## A target effective electron mass among crystals that contain iodine

We search 12 crystals that contain iodine for an effective electron mass of 0.28 mₑ, within 0.01 mₑ. Candidates are calculated one by one with TPSS in VASP 6.6.1.

From earlier calculations, the candidates have these band gaps:

```
candidate           structure  band gap (eV)
NaGeI3       cubic perovskite           0.47
MgAlSe2I                 P2/m           1.26
TlGeI3       cubic perovskite           0.46
KGeI3        cubic perovskite           0.56
K2PtI6                  Fm-3m           0.57
RbGeI3       cubic perovskite           0.61
Cs3SbAsI9                P3m1           1.72
CsNaPdI2Br4             I-4m2           0.54
NaI                 rock salt           3.90
Na4IBr3                 Pm-3m           4.23
CsSrI3       cubic perovskite           4.03
CsBaI3       cubic perovskite           3.95
```

For crystals that contain iodine, earlier results show that a larger band gap mostly goes with a larger effective electron mass. This guides the choice.

The first candidate is MgAlSe2I. Its effective electron mass comes out as 0.18 mₑ. The result falls short of the target, so a larger band gap is needed. NaI has 3.90 eV and gives 0.28 mₑ. So this crystal is the one. The search took two runs.